Among 12 crystals of space group Pm that contain sulfur, one with a minimum direct gap of 0.77 eV is wanted. Results within 0.03 eV count as a match. The minimum direct gap comes from rev-vdW-DF2 calculations in CP2K, done for one candidate after another.

We begin with known values. The following table gives the formation energy of each candidate from earlier calculations.

\begin{tabular}{lr}
\hline
candidate & formation energy (eV/atom) \\
\hline
WMoSe2S2 & -0.81 \\
Ge2Sn2Se3S & -0.39 \\
Pb4Te2SeS & -0.50 \\
LiAuH2S2 & -0.37 \\
NaAuH2S2 & -0.36 \\
Mo4TeSe4S3 & -0.72 \\
SnSeS & -0.37 \\
GePbSeS & -0.46 \\
W2Mo2SeS7 & -0.98 \\
Ge8Se7S & -0.32 \\
Sn2Se3S & -0.32 \\
RbAuH2S2 & -0.39 \\
\hline
\end{tabular}

Earlier results for crystals of space group Pm that contain sulfur show a trend. Those with a higher formation energy mostly have a smaller minimum direct gap. We use this to guide the choice.

1. I started with NaAuH2S2. The calculation gives 0.94 eV.
2. This is too high. The next choice is Ge8Se7S, which has a higher formation energy of −0.32 eV/atom. Its result is 0.77 eV.

The target of 0.77 eV is met within the tolerance. The search over crystals took two runs.